Finding the biaxial strain in the (0001) plane that gives MgWN2 (P6_3/mmc) a chosen volume per atom

At what biaxial strain in the (0001) plane does the volume per atom of MgWN2 (P6_3/mmc) reach 9.81 Å³, within 0.02 Å³? We answer this with calculations using PBEsol in VASP 6.6.1. Only the following settings are available for runs: -1, 0, +1 and +2 %.

A first calculation at 0 % yields 9.64 Å³. Here stretching a crystal usually gives it more volume. With the value so far too low, that places the next run at +1 %, and the result there is 9.80 Å³. The value falls within the tolerance, so no further runs are needed. In all, the search took two runs.